For CdSnF6 (R-3), we look for the biaxial strain in the (0001) plane giving a density of 4.65 g/cm³, accepting results within 0.01 g/cm³. The calculations use PBEsol in GPAW. The workflow supports runs at the following settings only: -1.2, 0, +1.2 and +2.4 %.

The first run, at 0 %, gives 4.72 g/cm³. At this point the result is too high. It is known that stretching a crystal usually lowers its density, so the search moves to +2.4 %, obtaining 4.57 g/cm³.

The last two runs, joined by a straight line, point to about +1.1 %. Running at the nearest available setting, +1.2 %, gives 4.64 g/cm³. That is within the tolerance of the target value, and no further runs are needed.

A complete list of the runs, in chronological order, is given below.

| strain (%) | density (g/cm³) |
|---|---|
| 0 | 4.72 |
| 2.4 | 4.57 |
| 1.2 | 4.64 |